# Reaching a target lattice parameter c in BaZrAl2O6 (R32) by adjusting the pressure

The target is a lattice parameter c of 13.03 Å for BaZrAl2O6 (R32), with a tolerance of 0.02 Å. Runs with PBE in VASP are made at different values of the pressure until it is met. Calculations are available only at 0, 4, 8 and 12 GPa.

A first run at 4 GPa gives 13.14 Å. The value so far is too high. It is known that pressure usually shortens the lattice parameters. The next run therefore uses 12 GPa, which gives 12.91 Å. A straight line through the last two runs reaches the target at about 7.8 GPa. The nearest available setting is 8 GPa, which gives 13.02 Å. This result is within the tolerance. No further run is needed.